At which biaxial strain in the (001) plane does Si2GeSnO8 (Cmmm) attain an in-plane stress of 2.9 GPa, within 0.6 GPa? PBE calculations in GPAW 26.7.0 address this. Within this study, simulations are restricted to -1.6, -0.8, +0.8 and +1.6 %.

A first calculation at +1.6 % returns 5.5 GPa. At this stage the result is too high. It is known that more stretching needs more tensile stress. The search therefore moves to +0.8 %, which yields 2.9 GPa. Since this matches the target of 2.9 GPa within the tolerance, no further runs are needed.